Picking one of the films with (010) faces by its ionisation energy

Goal: find, among 14 films with (010) faces, one with an ionisation energy of 5.707 eV (±0.040 eV). Each candidate is calculated in turn with PBEsol in GPAW.

Each candidate's mean nearest-neighbour distance, from earlier calculations:

| candidate | crystal structure | film | mean nearest-neighbour distance (Å) |
|---|---|---|---|
| AlGaInAs3(010) | Imm2 | 8.2 Å | 2.481 |
| Bi3SbTe3S3(010) | Cm | 6.3 Å | 2.648 |
| AlGaS3(010) | Cm | 7.2 Å | 2.267 |
| PdSeS(010) | P2_12_12_1 | 5.8 Å | 2.272 |
| ZnGeN2(010) | Pna2_1 | 6.4 Å | 1.854 |
| Al5InP6(010) | Cm | 11.7 Å | 2.363 |
| Ga3SbAs2(010) | Cc | 10.7 Å | 2.469 |
| CdPbO2(010) | P2_1/m | 8.0 Å | 2.118 |
| NaLiS2(010) | C2/m | 9.2 Å | 2.382 |
| TiSiN2O(010) | Cc | 11.6 Å | 1.705 |
| ZnBeTeS(010) | Cm | 7.7 Å | 2.214 |
| La2MgTiO6(010) | P2_1/c | 11.1 Å | 2.027 |
| BaTiAg2Se4(010) | I222 | 11.2 Å | 2.539 |
| Ge2SnSe3(010) | Cm | 6.0 Å | 2.528 |

Among films with (010) faces, those with a larger mean nearest-neighbour distance have mostly had a lower ionisation energy in earlier results. That guides which candidate to try.

The first candidate is Bi3SbTe3S3(010), with an ionisation energy of 5.042 eV. Too low. A smaller mean nearest-neighbour distance should help, so the next candidate is ZnBeTeS(010), with a mean nearest-neighbour distance of 2.214 Å. It gives 5.733 eV. So this one matches 5.707 eV, and the search ends here.